### Looking among crystals that contain cadmium for one with a given maximum zone-centre phonon frequency without LO shift

Here 9 crystals that contain cadmium are screened for a maximum zone-centre phonon frequency without LO shift of 171.6 cm⁻¹, with a tolerance of 5.0 cm⁻¹, by calculating one candidate after the other with PBE in GPAW. For all candidates the mean atomic mass is known in advance, as shown in the following table.

| candidate | structure | mean atomic mass (u) |
|---|---|---|
| CdPbTeSe | P3m1 | 132 |
| SrCdPCl | Pmm2 | 67 |
| CdPbTe2 | I4/mcm | 144 |
| Cd4Te3Se | P3m1 | 114 |
| CdS | zinc blende | 72 |
| MgCd3Se2S2 | P3m1 | 73 |
| ZnCd3Te2Se2 | P3m1 | 102 |
| ZnCdTe2 | Pmc2_1 | 108 |
| Cd2AsF | P-6m2 | 80 |

The choice of candidates is guided by earlier results for crystals that contain cadmium, in which a higher mean atomic mass has mostly gone together with a lower maximum zone-centre phonon frequency without LO shift.

Starting with SrCdPCl, the calculation gives 286.2 cm⁻¹. As the result lies above the target, the search continues with CdPbTeSe, where the mean atomic mass is higher at 132 u, and obtains 158.0 cm⁻¹. That is too low, so the next candidate should have a mean atomic mass that is lower: ZnCdTe2, with 108 u. It gives 169.8 cm⁻¹. This crystal fits the requirement, so no further candidates need to be checked.